Search over pressure for a target lattice parameter a in ZrPCl (P-4m2)

For ZrPCl (P-4m2), the goal is a lattice parameter a of 4.4160 Å within 0.0010 Å, and the pressure that gives it is sought through PBEsol calculations in GPAW. The available settings were limited to 0, 0.5, 1 and 2 GPa.

Starting at 0 GPa, the calculation gives 4.4302 Å.

So far the result is too high, and because pressure usually shortens the lattice parameters, the search moves to 1 GPa. There the calculation gives 4.4158 Å.

This is within the tolerance, and the search ends after two runs.